## Finding a wanted minimum direct gap among crystals that contain selenium

The search covers 12 crystals that contain selenium, with the goal of a minimum direct gap of 1.48 eV to within 0.09 eV. Candidates are calculated one by one with r2SCAN as implemented in GPAW. Before the search, the mean atomic mass of all candidates is known. The values are given below.

| candidate | mean atomic mass (u) |
|---|---|
| SrMgTeSe (R3m) | 80 |
| Cd2Pb3Se5 (C2/m) | 124 |
| CdPb2SeS2 (I4/mmm) | 112 |
| NaPSe2 (C2/m) | 53 |
| CdHgTeSe (Pmm2) | 130 |
| Sc2PbB2Se7 (R32) | 73 |
| Al4SeC2S (I-4) | 30 |
| Ga2CdSe4 (I-4) | 81 |
| BeSe (zinc blende) | 44 |
| Na4SeS (P4/mmm) | 34 |
| Ba3GeSe4 (P4/mmm) | 100 |
| CdSe (NiAs type) | 96 |

The choice is guided by earlier results for crystals that contain selenium, in which a higher mean atomic mass was mostly accompanied by a smaller minimum direct gap. The first calculation is made for Na4SeS and yields 2.80 eV. This is too high, so the next candidate should have a higher mean atomic mass: SrMgTeSe, with 80 u. It gives 2.50 eV. Since the result is above the target, a crystal with a higher mean atomic mass is chosen next. This is CdPb2SeS2, whose mean atomic mass is 112 u, and its result is 1.23 eV. From the last two results, a linear estimate puts the target at a mean atomic mass of about 106 u. The best match among the remaining candidates is Ba3GeSe4, with 100 u. It gives 1.43 eV. This crystal meets the target of 1.48 eV within the tolerance, and the search ends after four runs.